This search looked for the biaxial strain in its plane that gave Bi2BrClO2 (single layer) a band gap of 2.32 eV, within 0.02 eV. The band gap was calculated with PBEsol, using FLEUR. The atomic positions and cell shapes came from an earlier relaxation with r2SCAN. Because runs were possible at -2, -1, 0, +1 and +2 % only, the search was restricted to this set of settings.

I started at 0 %, which gave 2.47 eV. The value was above the target. Since one run could not show the direction, a second run was made at +1 %, which gave 2.39 eV. A straight line through the last two runs reached the target at about +1.9 %. The nearest available setting was +2 %, which gave 2.32 eV. This met the target of 2.32 eV within the tolerance, so the search was complete.